**Searching among crystals that contain molybdenum for a chosen maximum zone-centre phonon frequency without LO shift**

The question here is which of 11 crystals that contain molybdenum has a maximum zone-centre phonon frequency without LO shift of 274.36 cm⁻¹, within 20.00 cm⁻¹. The maximum zone-centre phonon frequency without LO shift is calculated with LDA in VASP 6.6.1, one candidate at a time.

The table below lists the mean nearest-neighbour distance of each candidate, taken from earlier calculations.

```
candidate     structure  mean nearest-neighbour distance (Å)
NbMo2            I4/mmm                               2.7176
Ru2WMo           P4/mmm                               2.7085
AlCo2Mo         Heusler                               2.4953
PtMoSi     half-Heusler                               2.5297
WMoSi4             C2/m                               2.5805
W2MoSi6            C222                               2.5467
Li2MoSnO6           R-3                               1.9192
MoC           rock salt                               2.1582
TaMoN2           P4/mmm                               2.1562
MoGeO4             Cmmm                               1.8879
Rh2WMo           P4/mmm                               2.7032
```

Since earlier results for crystals that contain molybdenum show that a larger mean nearest-neighbour distance mostly goes with a lower maximum zone-centre phonon frequency without LO shift, this trend serves as a guide in the search.

A first calculation for AlCo2Mo yields a maximum zone-centre phonon frequency without LO shift of 337.77 cm⁻¹.

Being above the target, this points to a larger mean nearest-neighbour distance, so we try WMoSi4 at 2.5805 Å. It yields 441.46 cm⁻¹.

Here the rule of thumb fails: WMoSi4 lies further from the target, which shows that the mean nearest-neighbour distance is not the only factor. Since the result is too high, we move to NbMo2, whose mean nearest-neighbour distance of 2.7176 Å is larger. Its result is 264.59 cm⁻¹.

That settles the search: this crystal is the one that was looked for.